At which biaxial strain in the (0001) plane does the minimum direct gap of Ba2TlPCl2 (P-6m2) come to 0.47 eV, within 0.01 eV? I answered this with calculations using WC in FLEUR. Before these calculations, I relaxed all structures with r2SCAN. Only 0, +1.5, +3 and +4.5 % can be used as settings.

Starting at 0 %, I obtain 0.63 eV. First run: an extreme setting, and the value is too high. There is nothing further out in that direction, so the search moves the other way. +1.5 % gives 0.55 eV. Drawing a straight line through the two most recent results puts the target at roughly +3.0 %. The nearest setting I can use is +3 %. It gives 0.47 eV. This falls within the tolerance, which ends the search after three runs.